The aim is to find, among 9 crystals of space group Fdd2, one whose density is 8.03 g/cm³ to within 0.20 g/cm³. Each candidate is calculated in turn with r2SCAN, using VASP 6.6.1. The following table gives the known mean atomic mass of each candidate.

```
candidate  mean atomic mass (u)
ZrP2S6                     38.4
Sr2AlPd2                   83.0
Hf2Al3                     87.6
Ca3P4                      34.9
TiP2S6                     33.6
HfP2S6                     48.1
Sr3As2                     82.5
Nb3AsP2                    69.3
P2O5                       20.3
```

To pick the next candidate, it helps that in earlier results for crystals of space group Fdd2, those with a higher mean atomic mass mostly had a higher density.

The search begins with Nb3AsP2. Its density is 6.98 g/cm³. That is too low, so a crystal with a higher mean atomic mass is next: Sr3As2, whose mean atomic mass is 82.5 u. It gives 3.71 g/cm³. The result for Sr3As2 moved away from the target, against the rule of thumb, so the mean atomic mass is clearly not all that counts. We carry on with the search. To raise the result, a candidate with a higher mean atomic mass is selected: Hf2Al3 (87.6 u), giving 8.13 g/cm³. That matches the target of 8.03 g/cm³, and the search ends after three runs.